At which pressure does the magnetocrystalline anisotropy energy of Mn3Sn (P6_3/mmc) reach -0.0784 meV/atom, within 0.0010 meV/atom? Calculations with rVV10 in the unnamed plane-wave code answer this. The available settings are 0, 2, 4 and 6 GPa. No others can be used.

The search begins at 0 GPa, with a result of -0.0520 meV/atom. The search started from an extreme setting. That run gave a value that was too high. All remaining settings therefore lie on one side. The next choice was 4 GPa, which gave -0.0701 meV/atom. A linear estimate from the last two runs points to about 5.8 GPa. We run the closest setting, 6 GPa, and get -0.0779 meV/atom. This meets the target of -0.0784 meV/atom within the tolerance. The search ends after three runs.

All runs described above are listed here in order.

| pressure (GPa) | magnetic anisotropy, positive for an easy axis (meV/atom) |
|---|---|
| 0 | -0.0520 |
| 4 | -0.0701 |
| 6 | -0.0779 |